The pressure is varied until the change in volume per atom of C (P6_3/mmc) comes to -1.67 %, within 0.06 %. The runs use PBEsol in VASP. The available settings are 2, 4, 6 and 8 GPa, and no others can be run.

Starting at 2 GPa, the calculation gives -0.44 %. The result of the first run, taken at an end of the available settings, is too high. This leaves the settings on one side only. With 6 GPa, the calculation gives -1.29 %. A straight line through the last two points crosses the target at about 7.8 GPa. Of the available settings, 8 GPa is nearest. It gives -1.70 %. This is within the tolerance. The search is complete.